Candidates are calculated one after another until one has a Young's modulus of 197.74 GPa, within 3.00 GPa. The pool holds 11 crystals of space group I-42d. The method is PBEsol in the unnamed plane-wave code.

Each candidate has a volume per atom from earlier calculations. These values are collected in the table.

| candidate | volume per atom (Å³) |
|---|---|
| CdSnAs2 | 27.94 |
| AlAuTe2 | 29.46 |
| ZnGeSb2 | 28.08 |
| CaLa2Se4 | 25.25 |
| GaAlSb2 | 28.86 |
| Hf2GeN4 | 12.58 |
| ZnBeS2 | 16.48 |
| CdGeAs2 | 24.97 |
| CdPbAs2 | 29.45 |
| CdSiAs2 | 23.65 |
| AlInP2 | 22.71 |

The choice of candidate follows a rule for crystals of space group I-42d. In earlier results, a larger volume per atom mostly came with a lower Young's modulus. The calculation for CdGeAs2 comes first. Its Young's modulus is 74.41 GPa. This is below the target. The next candidate should have a smaller volume per atom. The choice is Hf2GeN4 (12.58 Å³), which gives 197.20 GPa. With this result the search is complete after two runs. This crystal is the answer.